Here we search for the biaxial strain in the (110) plane that gives CdTe (rock salt) an in-plane stress of 1.242 GPa, with a tolerance of 0.100 GPa, by running r2SCAN calculations in GPAW. Runs are available at -1.5, -0.75, +0.75 and +1.5 % and at no other settings.

We start at -0.75 % and get -0.669 GPa.

It helps to recall that more stretching needs more tensile stress. With the value too low, this points us toward +1.5 %, which gives 1.184 GPa.

This is within the tolerance of the target, so the search ends here after two runs.